Target formation energy: a search across crystals that contain ruthenium

Which of 10 crystals that contain ruthenium has a formation energy of -2.08 eV/atom, within 0.08 eV/atom? To answer this, I calculated the formation energy of one candidate after another with LDA in Quantum ESPRESSO.

Earlier calculations provide the mean nearest-neighbour distance for each candidate, as listed in the following table.

```
candidate  structure  mean nearest-neighbour distance (Å)
ZrNiRuSi2      I-4m2                               2.4145
Sr2RuPbO6       I4/m                               2.0870
Ru5Mo             Cm                               2.6203
LiIn2Ru      Heusler                               2.7505
NbAlRu2      Heusler                               2.6347
TiNiRuSi2      I-4m2                               2.3797
PtRu3          P-6m2                               2.6027
VRuO4           Cmmm                               1.8820
V7Ru           Im-3m                               2.5332
AlCu2Ru      Heusler                               2.5107
```

I picked the next candidate using a trend seen in earlier results for crystals that contain ruthenium, where those with a larger mean nearest-neighbour distance mostly also have a higher formation energy.

1. The first candidate is NbAlRu2, whose formation energy comes out as -0.63 eV/atom.
2. The value is above the target. Moving to a smaller mean nearest-neighbour distance, I calculated TiNiRuSi2, whose mean nearest-neighbour distance is 2.3797 Å, and found -0.62 eV/atom.
3. This does not follow the rule of thumb: TiNiRuSi2 lies further from the target. The mean nearest-neighbour distance alone therefore does not decide the result, and I continued. To bring the result down, I turned to VRuO4, which has a smaller mean nearest-neighbour distance of 1.8820 Å. Its result is -2.07 eV/atom.

The search therefore ends here, with this crystal as the one sought.